## A search among crystals of three elements for a prescribed effective hole mass

The task is to identify which of 14 crystals of three elements has an effective hole mass of 0.93 mₑ, within 0.06 mₑ. The effective hole mass is calculated with PBE+D3(BJ) in VASP, one candidate at a time. For each candidate, the minimum direct gap is available from earlier calculations. The values are as follows.

| candidate | minimum direct gap (eV) |
|---|---|
| Ga2TeSe (P6_3mc) | 0.3 |
| W4SeS7 (P3m1) | 1.4 |
| Ga3TeSe2 (Cm) | 0.6 |
| WMo2S6 (P3m1) | 1.6 |
| CaMg2Cl6 (C2/m) | 5.1 |
| HfPtS4 (P2/m) | 0.9 |
| Ga4As3P (Cm) | 0.7 |
| ZnSn7O8 (Pmm2) | 1.4 |
| MgSnO2 (Cm) | 2.4 |
| MgSbSe3 (R-3) | 1.1 |
| As2CO5 (Imm2) | 0.8 |
| CdHg3Br8 (P-42m) | 1.5 |
| GaInSe2 (R3m) | 0.3 |
| ZrPtS4 (P2/c) | 0.9 |

Earlier results for crystals of three elements show that those with a larger minimum direct gap mostly have a larger effective hole mass. This guides the choice of candidates. For Ga4As3P, the first candidate, the effective hole mass comes out as 0.11 mₑ. As the result falls short of the target, the next candidate should have a larger minimum direct gap. MgSnO2, at 2.4 eV, is chosen and yields 0.98 mₑ. The search among the crystals is therefore complete, with this crystal meeting the target of 0.93 mₑ.